We look for the biaxial strain in the (0001) plane that brings the volume per atom of GaInSb2 (P3m1) to 32.0 Å³ within 0.1 Å³, using PBE+D3 in VASP 6.6.1. Runs are possible at -2, -1, 0, +1 and +2 %, and at no other setting.

We start at +1 % and obtain 33.0 Å³. We know that stretching a crystal usually gives it more volume. With the current value too high, this points to -1 %, which yields 32.0 Å³. The result meets the target 32.0 Å³ within the tolerance, and we stop here after two runs.